**WSi2 (P6_222): biaxial strain in the (0001) plane required for a given maximum zone-centre phonon frequency without LO shift**

The aim was to find the biaxial strain in the (0001) plane at which the maximum zone-centre phonon frequency without LO shift of WSi2 (P6_222) reached 428.1 cm⁻¹, within 4.0 cm⁻¹. This was determined by calculations with PBE in VASP. The available settings were limited to -3.6, -2.4, -1.2 and 0 %, and no runs were made at other values.

The run at 0 % came first and gave 405.1 cm⁻¹. The first run, at an extreme setting, had fallen short of the target. With only one direction open, -2.4 % came next. Its result was 439.0 cm⁻¹. A linear estimate from the last two runs gave about -1.6 %, and the calculation was therefore made at -1.2 %, the nearest setting, yielding 420.6 cm⁻¹. Neither -2.4 % nor -1.2 % gave a result within the tolerance, although the two settings were neighbours and their results enclosed the target of 428.1 cm⁻¹. Of the two, -1.2 % was closer, with 420.6 cm⁻¹. The target would have been reached at about -1.7 % on a straight line between them.

The table below gives every run described above, in the order of execution.

| strain (%) | max. phonon at Γ, no LO shift (cm⁻¹) |
|---|---|
| 0 | 405.1 |
| -2.4 | 439.0 |
| -1.2 | 420.6 |